The aim is to find the share of N replaced by P at which BN (wurtzite) has a mean nearest-neighbour distance of 1.96 Å, to within 0.02 Å. Calculations were performed with PET-OMAD-S using UPET 0.3.1. The search is restricted to the computed settings, namely 0, 12.5, 50, 87.5 and 100 %.

The first run, at 0 %, gives 1.56 Å. A value that is too low at the outermost setting leaves only one direction open. This was the outcome of the first run, and the search continued with 50 %, which gave 1.69 Å. The last step moved in the right direction but not far enough. The next run, at 87.5 %, gives 1.83 Å. The direction was correct, but the target was not yet reached. At 100 %, the result is 1.95 Å. The result is close enough to 1.96 Å, so no further runs are needed. The search took four runs.